The target is a minimum direct gap of 0.711 eV for TiS2 (single layer), to within 0.006 eV. The setting varied is biaxial strain in its plane, and each run uses r2SCAN in VASP. Runs exist for 0, +1, +2 and +3 % only.

At 0 %, the starting point, the result is 0.670 eV.

Too low a value at the very first setting, which lies at one end of the range, leaves settings on one side only. Of these, +2 % is tried next and gives 0.747 eV.

A straight line through the last two runs reaches the target at about +1.1 %. The nearest available setting is +1 %, which gives 0.710 eV.

With that, the result lies within the tolerance, and the search stops after three runs.

The runs described above are listed below in the order in which they were made.

| strain (%) | minimum direct gap (eV) |
|---|---|
| 0 | 0.670 |
| 2 | 0.747 |
| 1 | 0.710 |